### Determination of the pressure required for a target band gap in YAl2InN4 (Pmmm)

The aim was to identify the pressure at which YAl2InN4 (Pmmm) has a band gap of 0.967 eV, within 0.006 eV. To this end, PBEsol calculations were carried out with Quantum ESPRESSO. The search is limited to the values 0, 2.5, 5 and 7.5 GPa, at which calculations can be performed.

The first calculation, performed at 0 GPa, yielded 0.882 eV. The first run was performed at an end of the range of settings and fell short of the target. The remaining candidates therefore lay on one side only, and the calculation was repeated with 2.5 GPa, giving 0.926 eV. Linear estimation from the last two runs gives approximately 4.8 GPa. The calculation was therefore performed at 5 GPa, the nearest setting available, and gave 0.969 eV. The deviation from the target of 0.967 eV is smaller than the tolerance, and the search was stopped at this point.